Which of these 14 crystals of space group Pmn2_1 has a density of 8.5 g/cm³, within 0.4 g/cm³? I calculated the density one candidate at a time with PET-MAD-S 1.6 in UPET. The candidates, with their mean atomic mass, which is known already:

```
candidate,mean atomic mass (u)
YNbSi2,59
LaNbSi2,72
Ca2Cl3F,34
IrPS,85
ScNbSi2,49
PtIrSi2,111
PdPtGe2,112
Tl2Ag2AsCl,122
HfWO4,71
IrRuGe2,110
PdPtSiGe,101
Li3PO4,14
Hf2SiC,99
AlCuS2,39
```

Among crystals of space group Pmn2_1, a higher mean atomic mass has mostly gone with a higher density in earlier results, so the search uses that as a guide.

First candidate: PdPtSiGe. Its density comes out at 10.7 g/cm³. Too high. Going to a lower mean atomic mass, I picked LaNbSi2 (72 u), which gives 6.1 g/cm³. A linear estimate from the two most recent results suggests a mean atomic mass of approximately 87 u. The nearest remaining candidate is IrPS, with 85 u, which yields 9.0 g/cm³. Nothing found after three runs. The goal was 8.5 g/cm³, and the results point to a mean atomic mass somewhere between 72 u and 85 u. No candidate left to try sits in that range. The nearest value came from IrPS, with 9.0 g/cm³.